The task is to find the strain along [1-100] under uniaxial stress at which CrMoN2 (P3m1) has a density of 7.968 g/cm³, allowing a deviation of 0.007 g/cm³. To do so, we perform calculations with PBE in VASP. The available settings are limited to -3, -2, -1 and 0 %, and the answer must be sought among these.

The first run, at 0 %, gives 7.922 g/cm³. Our result is too low, and we use what is known to decide the next step. As stretching a crystal usually lowers its density, the appropriate setting is -2 %. With it we obtain 8.009 g/cm³. The last two runs define a straight line, which crosses the target at approximately -1.1 %. At the nearest available setting, -1 %, we obtain 7.964 g/cm³. This lies within the tolerance, and we stop the search at this point.